This search asks which of 10 crystals with the antifluorite structure has a formation energy of 0.276 eV/atom to within 0.020 eV/atom. Candidates are calculated one by one with vdW-DF-cx, using SIESTA 5.4.2. Each candidate's mean atomic mass is available in advance, as listed below.

| candidate | mean atomic mass (u) |
|---|---|
| In2Pb | 145.61 |
| Mg2Sn | 55.77 |
| In2Bi | 146.21 |
| Mg2Ge | 40.41 |
| Li2O | 9.96 |
| In2Sn | 116.12 |
| Mg2Si | 25.56 |
| Mg2Pb | 85.27 |
| In2Si | 85.91 |
| Cd2Pb | 144.01 |

Among crystals with the antifluorite structure, a higher mean atomic mass has in earlier results mostly gone with a higher formation energy, and we use this to pick the next candidate. The first candidate is In2Sn, and its formation energy comes out as 0.062 eV/atom. This is too low, so we go to a crystal with a higher mean atomic mass: Cd2Pb, whose mean atomic mass is 144.01 u. It gives 0.264 eV/atom. So this is the crystal that matches the target of 0.276 eV/atom, and the search ends.